Target: a longitudinal speed of sound of 4.322 km/s within 0.100 km/s, among 8 crystals that contain sulfur. Each candidate was calculated individually with PET-OMAD-S using UPET 0.3.1.

The candidates and their known values of mean atomic mass are given in the table below.

| candidate | mean atomic mass (u) |
|---|---|
| AlInS3 (R-3) | 48 |
| MgZn3HgS5 (R3m) | 58 |
| Zn4TeSe2S (Amm2) | 72 |
| Hg4Te2SeS (P3m1) | 146 |
| Mg2Hg2Te2SeS (Pmm2) | 102 |
| Cd8Te3SeS4 (P3m1) | 93 |
| Mg2ZnGe3S6 (P2/m) | 44 |
| ZnCu2PbS4 (I-42m) | 66 |

The choice of candidates relied on earlier results for crystals that contain sulfur, in which the longitudinal speed of sound is mostly lower where the mean atomic mass is higher. First, Mg2Hg2Te2SeS was calculated. The result is 3.188 km/s. The result is too low. The next candidate, ZnCu2PbS4, has a lower mean atomic mass (66 u) and gives 4.329 km/s. This crystal is the one sought, and the search ends after two runs.